The aim is to find the pressure at which Ba2TaBiO6 (R-3) has a change in volume per atom of −4.54 %, to within 0.30 %. Calculations use CHGNet 0.3.0 in the chgnet package. Only the settings 3, 6, 9 and 12 GPa can be used.

The search begins at 9 GPa, which gives −6.59 %.

Too low. A second run at 3 GPa is needed to see the trend. It gives −2.37 %.

From a straight line through the last two points, the target lies at about 6.1 GPa. The run at 6 GPa gives −4.65 %.

The target is met within the tolerance, and the search is complete.